Our task is to find the strain along [0001] under uniaxial stress at which LiAlO2 (R-3m) has a minimum direct gap of 6.412 eV, within 0.006 eV. Calculations with PBEsol, run in VASP 6.6.1, will answer it. Only the settings -0.5, 0, +0.5 and +1 % are open to calculation, and no values in between can be tried.

At −0.5 %, the starting point, the result is 6.542 eV. An extreme setting was used first, and it produced a value above what we want. The search can only go one way from there. The next run, with 0 %, gives 6.500 eV.

A straight line through the last two runs reaches the target at about +1.05 %. The nearest setting available is +1 %, which gives 6.412 eV. The search is finished, since this value is close enough to 6.412 eV. It took three runs.